This entry looks for a formation energy of −0.21 eV/atom, to within 0.02 eV/atom, among 14 crystals that contain molybdenum, calculating one candidate at a time with PBEsol in GPAW 26.7.0.

From earlier runs, the mean nearest-neighbour distance of each candidate is as follows.

```
candidate,structure,mean nearest-neighbour distance (Å)
TaMo2B6,P6/mmm,1.975
VAl2Mo5,P-4m2,2.510
MoSnSe4,I-4,2.399
HfMoC,P31m,2.158
CoMo2,fluorite,2.456
Nb2Mo3,C2/m,2.699
TiPtMo6,Pm-3,2.536
WMoSi2Ge2,Cm,2.614
TaMo3,P4/mmm,2.739
W2MoN3,P-6m2,2.157
WMo7,P2/m,2.709
ZrMoC2,P-6m2,2.202
MnMoAsP,P3m1,2.363
HfTa2Mo3C6,Pm,2.167
```

Among crystals that contain molybdenum, a larger mean nearest-neighbour distance has mostly gone with a higher formation energy in earlier results, so the choice is made with that in mind. WMo7 is calculated first and gives 0.00 eV/atom. The result lies above the target, so the search moves to a smaller mean nearest-neighbour distance. TiPtMo6, at 2.536 Å, gives −0.12 eV/atom. The linear estimate from the last two results is a mean nearest-neighbour distance of about 2.406 Å. Of the crystals left, MoSnSe4, at 2.399 Å, is nearest, and it gives −0.16 eV/atom. A linear estimate from the last two results places the target near a mean nearest-neighbour distance of 2.228 Å. The closest remaining candidate is ZrMoC2 (2.202 Å), which gives −0.47 eV/atom. The two most recent results, joined by a straight line, point to a mean nearest-neighbour distance of roughly 2.367 Å. MnMoAsP, with 2.363 Å, is the nearest remaining candidate, and its calculation gave −0.44 eV/atom. Ending the search at this point. The runs made so far, read together with the search rule, place the mean nearest-neighbour distance of the wanted crystal between 2.363 Å and 2.399 Å. No candidate left untried has a mean nearest-neighbour distance in that interval. The nearest we came was MoSnSe4's value of −0.16 eV/atom.